Which of 11 crystals that contain selenium has a band gap of 1.884 eV, within 0.080 eV? I calculate the band gap candidate by candidate with TASK in GPAW 26.7.0. The geometries had been relaxed with PBE before I ran these calculations.

The candidates and their known mean atomic masses:

| candidate | structure | mean atomic mass (u) |
|---|---|---|
| ZnPbTeSe | R3m | 119.8 |
| Al4Te2SeS | Pm | 59.3 |
| MgZnSeS | P3m1 | 50.2 |
| CdPbSe2 | P3m1 | 119.4 |
| ZnCdSe2 | P3m1 | 83.9 |
| ZnHgSe2 | P6_3mc | 106.0 |
| ScBiSb2Te4Se2 | Pm | 116.6 |
| BeCd2HgSe4 | Pm | 93.8 |
| Al2Cu2TeSe3 | C2 | 68.2 |
| Mg4TeSe2S | I-42m | 51.9 |
| Cd2SeS | P3m1 | 84.0 |

Earlier results for crystals that contain selenium show that those with a higher mean atomic mass mostly have a smaller band gap. I use this to guide the choice of the next candidate.

I begin with Al4Te2SeS and obtain a band gap of 2.444 eV.

The last value is too high. I continue with Al2Cu2TeSe3, whose mean atomic mass of 68.2 u is higher, and get 1.927 eV.

With this crystal the target is met, and I end the search after two runs.